**Screening of crystals of space group Immm for a given density**

The aim was to find which of 14 crystals of space group Immm has a density of 5.362 g/cm³, within 0.100 g/cm³. Candidates were calculated one after another using MACE-MPA-0+D3(BJ) in MACE. The following table lists the mean atomic mass, which is known for every candidate.

| candidate | mean atomic mass (u) |
|---|---|
| Hf3TiO8 | 59.3 |
| Zr3HfO8 | 48.3 |
| YSc4N5 | 33.9 |
| YGa4N5 | 43.8 |
| SiSn3O8 | 42.7 |
| YAl4N5 | 26.7 |
| YIn4N5 | 61.8 |
| YSc2In2N5 | 47.8 |
| BaSr4O5 | 56.8 |
| Ti3SiO8 | 25.0 |
| TaNbP2O8 | 38.6 |
| Sc4InN5 | 36.5 |
| RbO | 50.7 |
| SrMg2O3 | 30.7 |

Among crystals of space group Immm, a higher mean atomic mass mostly goes with a higher density, according to earlier results. We use this to guide the search.

1. We started with YIn4N5, which gave 7.828 g/cm³.
2. The last result exceeded the target. We therefore moved to a lower mean atomic mass and calculated TaNbP2O8 (38.6 u), obtaining 6.422 g/cm³.
3. To lower the result, the next candidate needed a lower mean atomic mass. SrMg2O3, with 30.7 u, gave 4.171 g/cm³.
4. The last two results define a straight line that reaches the target at a mean atomic mass of about 34.9 u. The nearest remaining candidate, YSc4N5 with 33.9 u, gave 4.725 g/cm³.
5. A linear estimate from the last two results places the target near a mean atomic mass of 37.6 u. The closest remaining candidate is Sc4InN5 (36.5 u), which gave 5.295 g/cm³.

It is therefore the crystal that was looked for. The search required five runs.